## Strain along [110] under uniaxial stress and the band gap of Cd5Te4Se (I-4)

Calculations with PBEsol in VASP 6.6.1 are used to determine the strain along [110] under uniaxial stress at which Cd5Te4Se (I-4) has a band gap of 0.546 eV, within 0.005 eV. Calculations are available only at 0, +1.5, +3 and +4.5 %, so the question can be answered only for these settings.

A first calculation is made at 0 % and gives 0.579 eV.

Because the opening run at the extreme end of the range already produced a value above the target, the search could move in one direction only. At +3 % the result was 0.511 eV.

A linear estimate based on the last two results gives about +1.5 %. At +1.5 %, the nearest available setting, the value is 0.546 eV.

That value is acceptable, and the search is complete.

Listed in the table that follows are all of the runs discussed above, from first to last.

```json
[
  {"strain (%)": 0, "band gap (eV)": 0.579},
  {"strain (%)": 3, "band gap (eV)": 0.511},
  {"strain (%)": 1.5, "band gap (eV)": 0.546}
]
```